### The density of MgSc2C2 (P-6m2) as a function of biaxial strain in the (0001) plane

For MgSc2C2 (P-6m2), the biaxial strain in the (0001) plane is sought at which the density equals 2.89 g/cm³ within a tolerance of 0.01 g/cm³. The density is calculated with revTPSS using VASP. Calculations are available only at -1, -0.5, 0, +0.5 and +1 %.

Initially, a run is made at 0 %. It returns 2.92 g/cm³. Because stretching a crystal usually lowers its density, a value that is too high points to +0.5 % as the next setting. This run gives 2.89 g/cm³. The value is thus close enough to the target of 2.89 g/cm³, and the search concludes.